Which of 14 crystals of space group P1 has a bulk modulus of 30 GPa, within 2 GPa? Candidates are calculated one at a time with PET-OMAD-S in UPET 0.3.1.

Earlier calculations give the mean nearest-neighbour distance of each candidate:

```
candidate,mean nearest-neighbour distance (Å)
GaIn5As2P4,2.485
Al3Ga2InSb6,2.661
In2CdSnAs3P,2.575
Zn3Hg3Se2S4,2.394
Si5GeSn2,2.413
ZnCd3HgTe5,2.741
AlAgSiTeSe3,2.397
Mg4SiGe2SnN8,1.892
Pd4Te3Se4S,2.528
ZnHgSnSeS3,2.388
AlIn4SbAsP3,2.501
CuAg3Ge2S6,2.289
Ge2SnPbBi4Te10,2.951
Ga5InAs2P4,2.384
```

For crystals of space group P1, the bulk modulus is mostly lower where the mean nearest-neighbour distance is larger, according to earlier results. The next candidate is chosen on this basis. Run 1: AlIn4SbAsP3, giving 59 GPa. Next, with a larger mean nearest-neighbour distance: ZnCd3HgTe5 (2.741 Å), giving 42 GPa. The linear estimate from the last two results is a mean nearest-neighbour distance of about 2.910 Å. The closest candidate left is Ge2SnPbBi4Te10, at 2.951 Å, which gives 30 GPa. The search stops here, since this crystal matches 30 GPa.